The aim here is to find the share of Y replaced by Sc that gives YPtBi (half-Heusler) a mean nearest-neighbour distance of 2.8281 Å, within 0.0030 Å. All runs use PET-OMat-S, in UPET. Values can be obtained at 0, 25, 50, 75 and 100 %, but not in between.

The search starts at 75 %. This gives 2.8341 Å.

The result is too high, but one run cannot show which way to move. A second run at 100 % gives 2.8276 Å.

The result is close enough to the target. The search took two runs.